The search covers 10 crystals that contain indium. The goal is an elastic constant C11 of 309.3 GPa, within 8.0 GPa. Each candidate is calculated in turn with PBE in the unnamed plane-wave code.

Earlier calculations provide the volume per atom of every candidate. The table shows them.

```
candidate,structure,volume per atom (Å³)
InP,rock salt,21.23
InMo7,Im-3m,16.32
Al3InO6,R-3,9.82
GaIn2As2P,P3m1,26.60
ZnIn2GeO6,P-6m2,12.48
GaIn4P5,I-4m2,25.28
Sc2AlInO6,R3,11.38
ScInO3,R-3c,12.68
Y2Al5In,I4/mmm,20.28
V2In4O7,P-3m1,18.37
```

In crystals that contain indium, volume per atom and elastic constant C11 mostly move in opposite directions, according to earlier results. So a larger volume per atom points to a lower elastic constant C11. This guides the choice. First comes ZnIn2GeO6, with an elastic constant C11 of 207.6 GPa. That is too low. The next candidate has a smaller volume per atom. It is Al3InO6, at 9.82 Å³, and it gives 378.2 GPa. Joining the last two results with a straight line gives a target volume per atom of about 10.89 Å³. Next is Sc2AlInO6, the closest left at 11.38 Å³. It gives 308.2 GPa. This crystal is the one sought. No further candidates need checking.